## Search among crystals of space group P3m1 that contain sulfur for a wanted isotopically pure lattice thermal conductivity at 300 K

We searched 9 crystals of space group P3m1 that contain sulfur for one with an isotopically pure lattice thermal conductivity at 300 K of 3.20 W/(m K), within 0.40 W/(m K), calculating the isotopically pure lattice thermal conductivity at 300 K of each candidate in turn with PBEsol in the unnamed plane-wave code. The table below gives the transverse speed of sound for each candidate, taken from calculations made earlier.

| candidate | transverse speed of sound (km/s) |
|---|---|
| Hg6Te3Se2S | 1.288 |
| Zn5CdSe2S4 | 2.437 |
| Hg6SeS5 | 1.409 |
| Zn3CdSeS3 | 2.401 |
| Mg2Zn2TeS3 | 2.341 |
| Zn3Te2S | 2.193 |
| Zn4Te2SeS | 2.210 |
| Hg4Te2SeS | 1.305 |
| Zn6Te3Se2S | 2.171 |

Earlier results for crystals of space group P3m1 that contain sulfur showed that those with a higher transverse speed of sound mostly had a higher isotopically pure lattice thermal conductivity at 300 K, and this guided the choice of candidates.

The calculation for the first candidate, Zn3CdSeS3, gave 10.99 W/(m K).

The result was above the target, and we moved to a lower transverse speed of sound with Hg6SeS5 (1.409 km/s), which gave 0.82 W/(m K).

Since the value was too low, the next candidate had a higher transverse speed of sound. This was Zn6Te3Se2S, with a transverse speed of sound of 2.171 km/s, and it gave 7.50 W/(m K).

At this point the search was ended. The results gathered over three runs and the rule behind the search indicated a transverse speed of sound between 1.409 km/s and 2.171 km/s for the wanted crystal, but no candidate that had not yet been tried lay there. The closest value recorded was 0.82 W/(m K), found for Hg6SeS5.